**A search over crystals that contain silicon for a given minimum direct gap**

We want to find, among 12 crystals that contain silicon, one with a minimum direct gap of 1.17 eV, give or take 0.09 eV. I calculate the minimum direct gap with LDA in SIESTA 5.4.2 for one candidate after the other. From earlier calculations, the mean nearest-neighbour distance of each candidate is already known. Here they are:

```
candidate,structure,mean nearest-neighbour distance (Å)
HfZn4SiO8,I-4,1.82
OsSi,P2_13,2.37
HfNiSi,half-Heusler,2.46
Y2Pd2SiTe,R3m,2.68
Ca2TiSiO6,Fm-3m,1.94
HfSiGe2O8,Pmmm,1.86
SiGe,R3m,2.38
GeSiC2,P-4m2,1.91
MgSiAsP,I2_12_12_1,2.35
SiGe2SnO8,Cmm2,1.84
SiGeO4,I4_1md,1.78
ZnSiO3,C2/m,1.75
```

Earlier results for crystals that contain silicon show that those with a larger mean nearest-neighbour distance mostly have a smaller minimum direct gap, so I used that to guide the choice.

First came SiGeO4. Its minimum direct gap came out at 2.91 eV. Since the result is above the target, I moved to a larger mean nearest-neighbour distance and took SiGe (2.38 Å), which gave 0.74 eV. A straight line through the last two results puts the target at a mean nearest-neighbour distance of about 2.26 Å. Of the candidates left, MgSiAsP comes nearest, at 2.35 Å, and it gave 1.16 eV. Since that is close enough to 1.17 eV, this crystal is the one the search was meant to find, and the search ends after three runs.